## Target density of states near the Fermi level among elemental crystals

We screen 14 elemental crystals for a density of states near the Fermi level of 0.961 states/eV per atom, within 0.060 states/eV per atom, calculating one candidate after another with PW91 in GPAW 26.7.0. The table lists the volume per atom of the candidates, taken from earlier calculations.

\begin{tabular}{lrr}
\hline
candidate & structure & volume per atom (Å³) \\
\hline
Li & hcp & 20.382 \\
Nb & bcc & 18.001 \\
Al & P6\_3/mmc & 16.671 \\
Ni & fcc & 10.894 \\
Mo & bcc & 15.777 \\
Cd & hcp & 22.722 \\
Pb & I4\_1/amd & 32.932 \\
Cd & R-3m & 22.822 \\
Lu & hcp & 28.823 \\
Ru & bcc & 14.218 \\
Cd & fcc & 22.574 \\
Pb & diamond & 43.211 \\
Ta & fcc & 18.816 \\
Ir & fcc & 14.496 \\
\hline
\end{tabular}

The choice is guided by earlier results for elemental crystals: where the volume per atom is larger, the density of states near the Fermi level is mostly lower.

Ni comes first and gives 1.675 states/eV per atom. This is too high, so a crystal with a larger volume per atom is next: Li, at 20.382 Å³. It gives 0.491 states/eV per atom. A linear estimate from the last two results gives a volume per atom of about 16.616 Å³. The closest remaining candidate, Al at 16.671 Å³, yields 0.409 states/eV per atom. The result for Al moved away from the target, against the rule of thumb, so the volume per atom does not decide alone. The search continues. To raise the result, Ru is chosen for its smaller volume per atom of 14.218 Å³. It gives 2.054 states/eV per atom. By a straight line through the two latest results, the target lies near a volume per atom of 15.848 Å³. Mo, at 15.777 Å³, is nearest and gives 0.641 states/eV per atom. The result is too low. Next is Ir, whose volume per atom is smaller (14.496 Å³), giving 0.948 states/eV per atom. The result is within tolerance, and the search ends with this crystal after six runs.